### Finding the pressure that gives Ba2TiSnO6 (P4/mmm) the wanted minimum direct gap

Goal: find the pressure that brings the minimum direct gap of Ba2TiSnO6 (P4/mmm) to 3.774 eV, give or take 0.020 eV. Method: LAK, code: VASP. The atomic positions and cell shapes used here were obtained earlier with PBEsol. Calculations can be done at 0, 4, 8 and 16 GPa, and at no other setting.

Starting point: 0 GPa, which gives 3.466 eV. With the first run at an end of the range and its value too low, there is just one side left to search. Next in line is 4 GPa, giving 3.578 eV. Fitting a straight line to the last two runs gives an estimate of about 11.0 GPa. We take 8 GPa, as close as we can get, and obtain 3.664 eV. The linear estimate from the two latest results is about 13.1 GPa. At 16 GPa, the nearest available setting, the result is 3.783 eV. This is close enough to the target of 3.774 eV, and the search stops after four runs.